### Finding the biaxial strain in the (10-10) plane that gives RbLaS2 (R-3m) the wanted in-plane stress

The goal is an in-plane stress of 0.9 GPa for RbLaS2 (R-3m), within 0.2 GPa. We vary the biaxial strain in the (10-10) plane and calculate each setting with r2SCAN in the unnamed plane-wave code. Only -2.4, -1.2, +1.2 and +2.4 % are available as settings for the runs.

Starting at +2.4 %, we obtain 1.7 GPa. So far the result is too high. We know that more stretching needs more tensile stress, so the next run uses +1.2 % and gives 0.9 GPa. We reach the target with +1.2 %, which gives 0.9 GPa.